This section determines the biaxial strain in the (001) plane at which VCoSi (Amm2) has a mean nearest-neighbour distance of 2.396 Å, within 0.002 Å, using PBEsol in VASP 6.6.1. At present, runs can be set up at -1.5, 0, +1.5 and +3 % only.

A first run at 0 % results in 2.376 Å.

It is known that stretching a crystal usually moves its atoms apart. As the current value is too low, the next setting is +1.5 %, and it gives 2.388 Å.

Drawing a straight line through the last two results puts the target near +2.5 %, so the next run is at +3 %. It gives 2.395 Å.

The target of 2.396 Å is met within the tolerance, and no further runs are needed.